Here the target is a mean nearest-neighbour distance of 2.490 Å for ScAl2GaP4 (P4/mmm), within 0.002 Å, and the quantity we vary is the biaxial strain in the (001) plane. Calculations are done with r2SCAN in the unnamed plane-wave code. Keep in mind that calculations are available only at 0, +1, +2 and +3 %, so the answer has to be one of these settings.

The first run, at 0 %, gives 2.524 Å. Result of the first run, at an extreme setting: too high. Settings on one side are therefore excluded, and +2 % is run next. It gives 2.504 Å. The linear estimate through the last two runs is about +3.4 %. At +3 %, the nearest setting available, the result is 2.491 Å. The target is met within the tolerance, and the search is complete.